We searched among 8 crystals that contain indium for one with a band gap of 1.0 eV, within 0.1 eV, calculating the band gap with AM05 in ABINIT 10.8.3 for one candidate at a time. All calculations were performed on structures that had previously been relaxed with r2SCAN. The known values of the mean atomic mass for the candidates are collected in the following table.

<table>
<tr><th>candidate</th><th>structure</th><th>mean atomic mass (u)</th></tr>
<tr><td>Sc6GaInN8</td><td>C2</td><td>35</td></tr>
<tr><td>Al3InN4</td><td>Cm</td><td>31</td></tr>
<tr><td>Al2Ga3InSb6</td><td>P3m1</td><td>92</td></tr>
<tr><td>Sc2InCuO4</td><td>P-6m2</td><td>42</td></tr>
<tr><td>InN</td><td>wurtzite</td><td>64</td></tr>
<tr><td>Ga2InCuO4</td><td>P-6m2</td><td>48</td></tr>
<tr><td>In3AsP2</td><td>I-4m2</td><td>80</td></tr>
<tr><td>Ga5InSb4As2</td><td>P3m1</td><td>92</td></tr>
</table>

Earlier results for crystals that contain indium show that those with a higher mean atomic mass mostly have a smaller band gap, and this trend guided the choice among the candidates.

The search started with Ga5InSb4As2, whose band gap comes out as 0.0 eV.

As the value lies below the target, the search continued with InN, which has a lower mean atomic mass of 64 u and gives 0.0 eV.

This is below the target, so we turned to a crystal with a lower mean atomic mass, namely Sc6GaInN8 (35 u), which gives 0.8 eV.

The value falls short of the target, and we therefore selected Al3InN4, whose mean atomic mass of 31 u is lower. Its calculation gives 2.3 eV.

Taken together with the rule that guided the search, the results so far place the desired crystal at a mean atomic mass between 31 u and 35 u. None of the candidates that remain untried falls within this interval, so the search ends here without a match. The closest value obtained was that of Sc6GaInN8, at 0.8 eV.